Finding the biaxial strain in the (001) plane that gives In3AsP2 (Cm) the mean nearest-neighbour distance I want

The aim is to locate the biaxial strain in the (001) plane for which the mean nearest-neighbour distance of In3AsP2 (Cm) comes to 2.5486 Å within 0.0020 Å, using PBEsol in VASP. Keep in mind that the available settings are limited to -3, -2, -1 and 0 %.

The first run, at 0 %, gives 2.5596 Å.

At this point the result is too high. We know that stretching a crystal usually moves its atoms apart, so the search moves to -1 %, and that run gives 2.5494 Å.

The result is within the tolerance, which ends the search after two runs.